Search for the pressure that yields a target density in Al2Ru (I4/mmm)

A target density of 6.808 g/cm³ for Al2Ru (I4/mmm), within 0.030 g/cm³, is approached by varying the pressure, with each run computed using TPSS in VASP. The search was confined to the discrete settings 0, 5, 10, 15 and 20 GPa.

At 0 GPa, a value of 6.205 g/cm³ is obtained. The value obtained so far was too low. Since pressure raises the density, the search was moved to 10 GPa, where 6.527 g/cm³ was obtained. From a straight line through the two most recent results, the target is expected at about 18.7 GPa. At 20 GPa, the nearest available setting, 6.806 g/cm³ is obtained. With this value, the target of 6.808 g/cm³ is reached within the tolerance after three runs, and the search was stopped.